**Control of volume per atom in CoNiAs2 (Pmma) by share of As replaced by P**

At which share of As replaced by P does the volume per atom of CoNiAs2 (Pmma) reach 13.225 Å³, within 0.080 Å³? This is answered by calculations with LDA in CP2K 2026.2. Only the settings 0, 25, 50, 75 and 100 % can be computed.

A first calculation at 50 % gives 12.409 Å³.

With the value below the target and no trend yet known, the next run is at 25 %. It yields 12.829 Å³.

A straight line through the last two points puts the target near 1 %. We run at 0 %, the nearest available setting, and obtain 13.235 Å³.

The result lies within the tolerance of the target value, and the search stops after three runs.